## Which biaxial strain in the (001) plane gives Al7Co (P2/m) the wanted density

The question for Al7Co (P2/m) is which biaxial strain in the (001) plane gives a density of 3.48 g/cm³ within 0.01 g/cm³. Runs with PET-OMAD-S in UPET 0.3.1 settle it. We can run the calculation at -1.5, 0, +1.5 and +3 %, but not at any other setting.

We start at +3 % and obtain 3.37 g/cm³.

Setting +1.5 % is tried next and gives 3.42 g/cm³. The choice follows from the last result being too low, since stretching a crystal usually lowers its density.

A linear estimate from the last two runs puts the target near −0.3 %. We run at 0 %, the closest available setting, and obtain 3.48 g/cm³.

That meets the target of 3.48 g/cm³ within the tolerance. The search ends after three runs.